Screening of crystals of space group P-43m for a target density

Calculations with PBEsol in Quantum ESPRESSO 7.5 are made, candidate by candidate, to find which of 9 crystals of space group P-43m reaches a density of 3.23 g/cm³ within 0.10 g/cm³.

The mean atomic mass is already known for each candidate and is listed below.

```
candidate,mean atomic mass (u)
NbAg3S4,68.09
Mo3SiC4,45.50
InCoF4,41.62
In4SbP3,84.25
MgBe3Te4,70.22
Ti4PdPt3Sn4,113.16
ZnBe3Se4,51.04
Na5Li3O4,16.65
KMnCu3S4,45.88
```

A trend is known from earlier results for crystals of space group P-43m: a higher mean atomic mass mostly goes with a higher density. It is applied here to guide the choice. For Ti4PdPt3Sn4, the first candidate, a density of 9.71 g/cm³ is obtained. A lower mean atomic mass is sought because the last value is too high. The candidate Na5Li3O4 (16.65 u) is taken and gives 2.28 g/cm³. A higher mean atomic mass is sought because the last value is too low. The candidate InCoF4 (41.62 u) is taken and gives 4.09 g/cm³. For the target of 3.23 g/cm³, the mean atomic mass of the wanted crystal is placed between 16.65 u and 41.62 u by the results so far and the search rule. No remaining candidate was found in this range. Of the three runs made, the closest result was given by InCoF4, at 4.09 g/cm³.